Among 15 films that contain gallium, a crystal with a band gap of 3.95 eV within 0.20 eV is sought. The band gap is obtained for one candidate after another from r2SCAN calculations in the unnamed plane-wave code.

The candidates and their mean nearest-neighbour distance, as obtained in earlier calculations, are listed in the table below.

| candidate | crystal structure | film | mean nearest-neighbour distance (Å) |
|---|---|---|---|
| La2GaIn(110) | P4/mmm | 8.0 Å | 3.25 |
| Al4GaAs5(010) | Cm | 4.0 Å | 2.38 |
| GaIn(110) | CsCl type | 7.5 Å | 3.05 |
| ScZrGa2Ge2(010) | Amm2 | 5.8 Å | 2.78 |
| Al3GaO6(11-20) | R-3 | 7.3 Å | 1.77 |
| AlGa3As2P2(010) | Cm | 3.9 Å | 2.32 |
| Ga2GeTe(110) | I-42d | 8.4 Å | 2.50 |
| AgGaS2(110) | I-42d | 10.0 Å | 2.31 |
| AlGaO3(100) | C2/m | 17.9 Å | 1.80 |
| ScAl2GaP4(110) | P4/mmm | 12.9 Å | 2.49 |
| GaP(10-10) | wurtzite | 16.6 Å | 2.33 |
| Al2GaIn2As5(11-20) | R3m | 4.1 Å | 2.45 |
| AlGaInP3(010) | Imm2 | 5.9 Å | 2.39 |
| Ga2InAs2P(11-20) | P3m1 | 4.1 Å | 2.38 |
| Al4GaCo5(110) | P4/mmm | 4.0 Å | 2.46 |

For films that contain gallium, earlier results indicate that the band gap is mostly smaller where the mean nearest-neighbour distance is larger. This trend is used to select the next candidate.

For GaP(10-10), the first candidate, the calculated band gap is 1.64 eV.

Since the result falls short of the target, the next candidate should have a smaller mean nearest-neighbour distance. This is AlGaO3(100) (1.80 Å), which gives 4.08 eV.

This crystal matches the target of 3.95 eV within the tolerance. The search ends after two runs.